Selecting from crystals of three elements by mean nearest-neighbour distance

Among 17 crystals of three elements, the aim is a mean nearest-neighbour distance of 2.1004 Å within 0.0400 Å. Candidates are calculated one after another with PBEsol in VASP. Below, each candidate appears with its known mean atomic mass.

```
candidate         structure  mean atomic mass (u)
Zr3Hf2S10            I4/mmm                  63.4
AuAsTe2                P3m1                 131.8
LaCeCl6                 P-6                  61.5
GaB2Sb3                  Cc                  76.1
BaTiO3     cubic perovskite                  46.6
TiCoCu2                P4mm                  58.5
Na2BrCl                Amm2                  40.3
ZrTiO4             P2_12_12                  33.8
Cd2SnSe3             I4/mmm                  96.7
SrFe2Bi2             I4/mmm                 123.5
Ga2InSb3             C222_1                 103.3
CuAg3Br4              P-43m                  88.3
ZnNi3O4                R-3m                  38.2
ZnReS4                 P2/m                  63.3
SnC3O8                   C2                  23.6
Ga2InN3              P2_1/m                  49.4
Zn2CdSe3              I-4m2                  80.0
```

Guiding the choice is a trend seen in earlier results for crystals of three elements: a higher mean atomic mass mostly goes with a larger mean nearest-neighbour distance.

For CuAg3Br4, the first candidate, the result is 2.5113 Å. For TiCoCu2, chosen for its lower mean atomic mass of 58.5 u after a result that was too high, the calculation gives 2.4491 Å. Since the result is too high, the next candidate has a lower mean atomic mass. ZrTiO4, with 33.8 u, gives 1.9552 Å. The last two results, joined by a straight line, point to a mean atomic mass of about 41.1 u. Taking Na2BrCl (40.3 u), the closest remaining, gives 2.8386 Å. A straight line through the last two results puts the target at a mean atomic mass of about 34.9 u. Of the candidates left, ZnNi3O4 comes nearest (38.2 u), and it gives 2.0798 Å. Since the result falls within the tolerance of the target, this crystal is the answer and the search ends.